The goal is the thickness of a film with (110) faces at which Ni (fcc) has a mean nearest-neighbour distance of 2.431 Å, to within 0.001 Å. Runs use EAM in LAMMPS. Settings available for runs: 3.7, 4.9, 6.1 and 7.3 Å. Intermediate values are not covered.

We start at 7.3 Å and obtain 2.444 Å.

4.9 Å is tried next and gives 2.431 Å. It was the only direction left, because the first run used an extreme setting and its value was too high. This matches the target of 2.431 Å within tolerance. The search stops after two runs.